The work function of films that contain aluminium: selection of a crystal with the wanted value

Which of 9 films that contain aluminium has a work function of 4.457 eV, within 0.030 eV? Candidates are calculated one after another with r2SCAN+D3(BJ)-ATM in the unnamed code. The table below lists the mean nearest-neighbour distance of every candidate, as obtained in earlier calculations.

```
candidate	crystal structure	film	mean nearest-neighbour distance (Å)
Al3Pt2(10-10)	P-3m1	3.6 Å	2.457
TiAl2(100)	Cmmm	7.8 Å	2.735
ThLuAl6(11-20)	P-6m2	6.3 Å	2.804
HfAl(11-20)	WC type	10.7 Å	2.846
MgAl2In3(10-10)	–	10 Å, Al at the surface	2.794
Al2Cu(010)	Cmcm	17.5 Å	2.630
AlCu8(100)	I4/mmm	7.6 Å	2.470
AlB2(10-11)	P6/mmm	6.1 Å	1.880
TiAl2Ag(110)	P4/mmm	4.1 Å	2.714
```

The choice is guided by a trend seen in earlier results for films that contain aluminium: as the mean nearest-neighbour distance rises, the work function mostly falls.

A work function of 4.617 eV is obtained for Al3Pt2(10-10), the first candidate. Too high. A larger mean nearest-neighbour distance is chosen next, that of Al2Cu(010) (2.630 Å), which yields 4.460 eV. With two runs made in total, this crystal is identified as the one sought.